## Screening films that contain oxygen for a target electron affinity

The task is to find, among 17 films that contain oxygen, a crystal whose electron affinity is 3.4 eV to within 0.2 eV. Each candidate is calculated separately using VASP with MS2. All structures were relaxed beforehand with PBE, and I kept them fixed for the calculations reported here. I start from earlier calculations, which give the band gap for every candidate:

\begin{tabular}{lrrr}
\hline
candidate & crystal structure & film & band gap (eV) \\
\hline
GeSnO4(100) & P-42\_1m & 9.3 Å & 1.80 \\
HfSiO4(010) & Cmmm & 13.1 Å & 1.81 \\
SnO2(100) & rutile & 12.1 Å & 1.64 \\
AlBiO3(11-20) & R3c & 10.8 Å & 2.42 \\
YScO3(11-20) & P3m1 & 7.1 Å & 3.12 \\
ScAlO3(001) & Pnma & 9.9 Å & 3.83 \\
Ba2HfO4(001) & I4/mmm & 20.4 Å & 2.98 \\
YTaO4(100) & I-4m2 & 8.0 Å & 3.72 \\
MgO(110) & rock salt & 6.0 Å & 2.16 \\
BaO2(001) & I4/mmm & 3.5 Å & 3.06 \\
NaTaO3(100) & Cmcm & 3.6 Å & 3.15 \\
TeO2(010) & P2\_12\_12\_1 & 10.2 Å & 3.03 \\
CaMoO4(001) & I4\_1/a & 11.6 Å & 3.47 \\
SiO2(100) & rutile & 10.6 Å & 5.05 \\
ZnSnO3(100) & C2/m & 10.4 Å & 1.75 \\
SiGeO4(010) & P2\_12\_12 & 7.0 Å & 3.08 \\
Ge2N2O(010) & Cmc2\_1 & 11.7 Å & 1.95 \\
\hline
\end{tabular}

Earlier results for films that contain oxygen indicate that the electron affinity tends to be smaller when the band gap is larger, so I chose candidates with this in mind. The first candidate is TeO2(010), with an electron affinity of 3.0 eV. The value is too low. So the next pick is Ba2HfO4(001), whose band gap is smaller, at 2.98 eV. It gives 0.7 eV. For Ba2HfO4(001) the value moved the wrong way, contrary to what the rule of thumb suggests. So the band gap does not decide everything, and I carry on. Since the result is too low, I moved to SnO2(100), whose band gap is smaller at 1.64 eV. The result is 6.6 eV. A straight line through the last two results puts the target at a band gap of about 2.37 eV. Of the remaining candidates, AlBiO3(11-20) comes nearest (2.42 eV), and it gives 3.4 eV. With 3.4 eV for AlBiO3(11-20), the target of 3.4 eV is met. In all I made four runs.